It is asked at which share of Si replaced by Ta the lattice parameter b of Si3Ge2PbC2 (Cmm2) reaches 8.403 Å, within 0.040 Å. The question is answered by calculations with PBE in VASP 6.6.1. The settings open to calculation are restricted to 0, 33.3, 66.7 and 100 %.

The first run, at 66.7 %, gives 8.494 Å.

The result lies above the target, and one run does not indicate the direction of change. A second run is therefore made at 100 %, giving 8.856 Å.

This step proved to be in the wrong direction. The next calculation, on the opposite side at 0 %, gives 8.054 Å.

From a straight line through the two most recent results, the target is expected at about 44 %. At 33.3 %, the closest setting available, 8.392 Å is obtained.

The deviation from the target of 8.403 Å is within the tolerance, so the search stops here, after four runs in all.